The density of Ba2TiSnO6 (Pmm2) as a function of biaxial strain in the (100) plane, with a search for a target value

The question is which biaxial strain in the (100) plane brings the density of Ba2TiSnO6 (Pmm2) to 6.139 g/cm³ within 0.020 g/cm³. I calculate this with PBE in VASP. Only the settings -2.4, -1.2, 0, +1.2 and +2.4 % can be calculated here.

The first run, at 0 %, gives 6.336 g/cm³. The value so far is too high. Since stretching a crystal usually lowers its density, I moved to +1.2 %, which gave 6.234 g/cm³. A linear estimate from the last two runs puts the target near +2.3 %, so I run at +2.4 %, the closest available setting. It gives 6.133 g/cm³. It meets the target of 6.139 g/cm³ within the tolerance, so I made no further runs.

Here is the complete set of runs, in the sequence in which I performed them.

```
strain (%)  density (g/cm³)
0                     6.336
1.2                   6.234
2.4                   6.133
```